Which of 9 crystals that contain gallium has a formation energy of 0.300 eV/atom, within 0.050 eV/atom? To find out, I calculated the formation energy of the candidates one at a time with PBE in VASP. The known values of mean atomic mass for the candidates are these:

| candidate | mean atomic mass (u) |
|---|---|
| GaSn2N (P6_3/mmc) | 80.3 |
| GaNi2Cu2Ag3 (Pmmm) | 79.7 |
| ScZnGaO4 (R3m) | 34.9 |
| Al4Ga3InN8 (P1) | 34.0 |
| Cr5Ga3Ag (P6_3/mcm) | 64.1 |
| Al3GaIn2P6 (Cm) | 47.2 |
| YGa9Co (P6_3/mmc) | 70.5 |
| GaFe4Co8Si3 (R-3m) | 53.1 |
| NbGaC2 (P6_3mc) | 46.7 |

Earlier results for crystals that contain gallium show that those with a higher mean atomic mass mostly have a higher formation energy. I used this to guide the choice of candidates. For YGa9Co, the first candidate, the result was −0.210 eV/atom. To bring the value up, the next crystal needed a higher mean atomic mass. I took GaSn2N, with 80.3 u, and the result was 0.327 eV/atom. This is the crystal sought. The search took two runs in total.